This brief seeks the pressure that brings the lattice parameter b of In4Te2SeS (Fmm2) to 11.3199 Å within 0.0300 Å, using PBEsol in SIESTA. Calculations are restricted to 0, 1, 2 and 4 GPa, with no values in between.

At 2 GPa, the first result is 11.1629 Å. So far the value is too low. It is known that pressure usually shortens the lattice parameters. Accordingly, 1 GPa is tried next and gives 11.3083 Å. That meets the target of 11.3199 Å within the tolerance, and the search stops after two runs.